The task is to find, among 9 crystals of three elements, a crystal whose transverse speed of sound is 4.506 km/s to within 0.090 km/s. The transverse speed of sound is computed with PET-MAD-S 1.6 in UPET, one crystal after another.

The table lists the mean atomic mass of the candidates, which is known in advance.

```
candidate         mean atomic mass (u)
Zr4W3N7 (C2/m)                      72
Hf3Si3N8 (Pm)                       52
Hg5TeSe4 (I-4m2)                   145
Mg5AlIn (C2/m)                      38
TiPdSi2 (P2_1/m)                    53
AlGaTe3 (C2/m)                      96
TiNbO4 (Pmn2_1)                     34
ZrInN2 (P4/mmm)                     59
Si5Ge2C3 (P3m1)                     32
```

What we know from crystals of three elements is that a higher mean atomic mass tends to come with a lower transverse speed of sound. The choice of candidates follows from this. For TiPdSi2, the first crystal we calculate, the transverse speed of sound is 2.334 km/s. As the value falls short of the target, the next candidate is chosen with a lower mean atomic mass. This is TiNbO4 (34 u), which yields 4.154 km/s. With the value too low, the next choice is Si5Ge2C3, which has a lower mean atomic mass of 32 u and gives 4.474 km/s. So this is the crystal we were looking for.